We sought the biaxial strain in the (001) plane at which the minimum direct gap of HfSnPb2O6 (Pmm2) reaches 2.346 eV, within 0.020 eV. The minimum direct gap was calculated with PBEsol in GPAW. Only 0, +1.2, +2.4 and +3.6 % are available as settings for the runs.

A first calculation at +3.6 % yields 2.096 eV.

Since the first run used an extreme setting and came out too low, the search could only continue in one direction. +1.2 % was next and gave 2.342 eV.

The result is close enough to 2.346 eV, so no further runs were needed.